The search for a specified maximum zone-centre phonon frequency without LO shift among crystals with the zinc-blende structure

Which of 14 crystals with the zinc-blende structure has a maximum zone-centre phonon frequency without LO shift of 299.89 cm⁻¹, to within 20.00 cm⁻¹? To answer this, the maximum zone-centre phonon frequency without LO shift is calculated for one candidate at a time, with PBEsol in GPAW. Previous calculations provide the bulk modulus of each candidate, and the table below gathers them together.

| candidate | bulk modulus (GPa) |
|---|---|
| HgS | 60.01 |
| GaAs | 70.70 |
| CuCl | 62.79 |
| AlAs | 72.28 |
| MgSe | 47.98 |
| ZnO | 145.35 |
| GeSn | 53.23 |
| InP | 67.93 |
| GaBi | 42.73 |
| AlSb | 54.26 |
| ZnSe | 65.43 |
| SnC | 136.31 |
| TaC | 236.79 |
| SiGe | 81.65 |

For crystals with the zinc-blende structure, previous results indicate that the maximum zone-centre phonon frequency without LO shift is mostly higher where the bulk modulus is higher. The search makes use of this when choosing the next crystal.

Starting with GaBi, we obtain a maximum zone-centre phonon frequency without LO shift of 182.09 cm⁻¹.

Since the value falls short of the target, the next candidate should have a higher bulk modulus. This is AlAs, at 72.28 GPa, which yields 354.22 cm⁻¹.

The last two results, taken on a straight line, point to a bulk modulus of about 62.95 GPa. We therefore take CuCl, whose bulk modulus of 62.79 GPa is nearest, and obtain 172.68 cm⁻¹.

As the result lies below the target, the next choice is InP, with a higher bulk modulus of 67.93 GPa. It gives 298.61 cm⁻¹.

Since this agrees with 299.89 cm⁻¹, the crystal sought has been found, after four runs.